## Finding the pressure that gives La2MnAlO6 (P4/mmm) a target density

This workflow looks for the pressure that brings the density of La2MnAlO6 (P4/mmm) to 6.595 g/cm³, with a tolerance of 0.020 g/cm³. The calculations use PET-OMat-S in UPET 0.3.1. The set of settings for which runs can be carried out is fixed to 0, 2.5, 5 and 10 GPa.

At 0 GPa, the first calculation gives 6.499 g/cm³. The current result is too low. Since pressure raises the density, the next setting is chosen on the side that corrects this, which is 5 GPa. It gives 6.705 g/cm³. The last two results define a straight line that reaches the target at about 2.3 GPa. Since the closest setting available is 2.5 GPa, the next run uses it and gives 6.604 g/cm³. This value matches 6.595 g/cm³ within the tolerance, which ends the search.